# Tuning BP (wurtzite) to a target volume per atom by way of the biaxial strain in the (11-20) plane

The question is at which biaxial strain in the (11-20) plane the volume per atom of BP (wurtzite) comes to 12.109 Å³, within 0.030 Å³. It is settled by SCAN calculations run in GPAW. We can run at 0, +0.8, +1.6 and +2.4 %, nothing in between.

Starting at 0 %: 11.600 Å³. Next run: +1.6 %, chosen because the value is too low and stretching a crystal usually gives it more volume. It gives 11.942 Å³. Drawing a straight line through the last two results puts the target near +2.38 %. Next run at +2.4 %, the nearest available, gives 12.118 Å³. Close enough to 12.109 Å³, and the search stops here.